Here there are 11 films that contain copper, and the goal is the one whose electron affinity comes to 3.976 eV, within 0.040 eV. Each candidate is calculated separately with PBE+D3(BJ), using VASP. The crystal structures were relaxed beforehand with PBEsol, and these calculations start from those structures. From earlier calculations we already know the band gap of each candidate, which is listed here:

<table>
<tr><th>candidate</th><th>crystal structure</th><th>film</th><th>band gap (eV)</th></tr>
<tr><td>GaCuSe2(110)</td><td>I-42d</td><td>7.9 Å</td><td>1.1</td></tr>
<tr><td>CuCl(11-20)</td><td>wurtzite</td><td>7.4 Å</td><td>1.4</td></tr>
<tr><td>InCuO2(11-20)</td><td>R-3m</td><td>9.9 Å</td><td>0.3</td></tr>
<tr><td>Cu2O(111)</td><td>Pn-3m</td><td>9.8 Å</td><td>0.6</td></tr>
<tr><td>Cu5I2Cl3(110)</td><td>–</td><td>9 Å, I at the surface</td><td>0.9</td></tr>
<tr><td>GaCuTeS(11-20)</td><td>R3m</td><td>6.0 Å</td><td>0.3</td></tr>
<tr><td>TlCuSe2(110)</td><td>I-42d</td><td>8.3 Å</td><td>0.2</td></tr>
<tr><td>Cu5Br2Cl3(110)</td><td>–</td><td>9 Å, Br at the surface</td><td>1.1</td></tr>
<tr><td>LiCuS2(100)</td><td>Pnnm</td><td>11.7 Å</td><td>0.6</td></tr>
<tr><td>Cu5Cl3F2(110)</td><td>–</td><td>9 Å, F at the surface</td><td>0.7</td></tr>
<tr><td>Ba2CuO3(010)</td><td>Immm</td><td>8.2 Å</td><td>0.7</td></tr>
</table>

Among earlier results for films that contain copper, those with a larger band gap mostly have a smaller electron affinity, so that is what guides the choice here. We start with InCuO2(11-20), and its electron affinity comes out as 4.220 eV. We're above the target, so we pick Cu2O(111), whose band gap of 0.6 eV is larger. That gives 4.259 eV. That went the wrong way: Cu2O(111) takes us further from the target, which shows the band gap alone doesn't decide it. We keep going. We're above the target, so we pick Cu5Cl3F2(110), whose band gap of 0.7 eV is larger. That gives 4.045 eV. The result is too high, so a crystal with a larger band gap comes next: GaCuSe2(110), with a band gap of 1.1 eV. It gives 3.998 eV. This is the one we wanted, and the search ends after four runs.